This page tracks a search for the share of O replaced by Se that brings the median optical transition energy of MgO (rock salt) to 12.1 eV within 0.3 eV, with each run done in VASP at the r2SCAN (shifted to the ωB97X gap) level. Runs are only possible at the following settings: 0, 25, 75 and 100 %.

Starting from 100 %, the result is 11.3 eV. The first run used the setting at the very end of the range, and its result came out too low. That leaves only the settings on one side of it, so the next run used 75 %, which gave 12.1 eV. This meets the tolerance, and the search is finished.